For SrCN2 (R-3m), we search for the pressure that gives a lattice parameter a of 3.8851 Å, with a tolerance of 0.0090 Å. The calculations use PBEsol in Quantum ESPRESSO. Runs can only be done at the following settings: 0, 2, 4, 6 and 8 GPa.

Starting at 6 GPa, we obtain 3.7904 Å.

The result so far is too low. Since pressure usually shortens the lattice parameters, the next run uses 2 GPa, which gives 3.8840 Å.

This value is close enough to the target, and we stop after two runs.